# Biaxial strain in the (001) plane as a means of setting the mean nearest-neighbour distance of Hf4CuAu (C2/m)

The following runs, performed with PBE in VASP, seek the biaxial strain in the (001) plane that brings the mean nearest-neighbour distance of Hf4CuAu (C2/m) to 2.9052 Å, with a tolerance of 0.0030 Å. Calculations are available only at the following settings: -3, -2, -1 and 0 %.

The search begins at -2 %, where the result is 2.8690 Å. So far the result is too low. It is known that stretching a crystal usually moves its atoms apart. The search therefore moves to -1 %, which yields 2.8863 Å. A linear estimate based on the last two results places the target near +0.1 %. The closest setting that can be used is 0 %, and it yields 2.9032 Å. With this result inside the tolerance, the search is complete after three runs.